We look for the crystal among 11 sheets that contain selenium whose interlayer binding energy is 0.15 J/m², within 0.01 J/m², and calculate the interlayer binding energy of one candidate at a time with LDA in GPAW. The table below collects the layer spacing of every candidate, taken from earlier calculations.

\begin{tabular}{lrr}
\hline
candidate & form & layer spacing (Å) \\
\hline
MoSe2 & parallel, Se over Se & 7.12 \\
Sb2TeSe2 & turned 180°, Se over Se & 9.62 \\
ScGe2SbSe5 & turned 180°, Se over a deeper Se & 15.72 \\
InSe & turned 180°, Se over a hollow & 8.07 \\
BiAsTeSe2 & parallel, Te over Bi & 9.64 \\
GeSb2Se4 & turned 180°, Se over a deeper Se & 12.84 \\
TiSe2 & turned 180°, Se over Se & 6.50 \\
GeSe & parallel, Ge over Se & 5.22 \\
WTeSe & parallel, Se over Te & 7.44 \\
HfSeS & parallel, S over Se & 6.44 \\
GaSe & parallel, Se over Se & 8.59 \\
\hline
\end{tabular}

For sheets that contain selenium, earlier results link a larger layer spacing to a higher interlayer binding energy in most cases, and the search relies on this link. We begin with Sb2TeSe2 and obtain 0.26 J/m². To bring the result down, the next candidate is GeSe, whose layer spacing of 5.22 Å is smaller. It gives 0.09 J/m². A straight line through the last two results puts the target at a layer spacing of about 6.77 Å. Of the candidates left, TiSe2 comes nearest with 6.50 Å, and it gives 0.15 J/m². This crystal fits the target of 0.15 J/m², and the search concludes after three runs in total.